In this exercise we look for the biaxial strain in the (010) plane at which NbMoSn2S8 (Pmm2) has a density of 4.563 g/cm³, within 0.010 g/cm³. The calculations are done with PBE+D3(BJ) in VASP. Only the settings 0, +0.75, +1.5 and +2.25 % are open to calculation, so the search proceeds over this list alone.

A first calculation at 0 % yields 4.629 g/cm³. So far the value is too high. Since stretching a crystal usually lowers its density, the next setting should lie on the side that corrects this, and we therefore try +0.75 %, which gives 4.585 g/cm³. The last step went the right way but not far enough, so we continue further to +1.5 %. This gives 4.536 g/cm³. The settings +0.75 % and +1.5 % are neighbours among those available, and the target of 4.563 g/cm³ lies between their results, yet neither result falls within the tolerance. The closer of the two is +0.75 %, with 4.585 g/cm³. A straight line drawn between the two results would reach the target at about +1.09 %.